We seek the thickness of a film with (001) faces at which LuN (rock salt) attains an electron affinity of 3.33 eV to within 0.01 eV, determining it through PBEsol calculations in VASP. Because runs can be performed only at 7, 9.4, 11.7 and 14.1 Å, the discussion that follows is confined to these settings.

The first run, at 11.7 Å, gives 3.28 eV. The first value undershoots, and to learn which way to proceed a run at 9.4 Å is added, which gives 3.18 eV. Since the last step led away from the target, the calculation is placed on the other side at 14.1 Å and returns 3.33 eV. This value is within the tolerance of the target, so no further runs were needed, and the search was complete after three runs.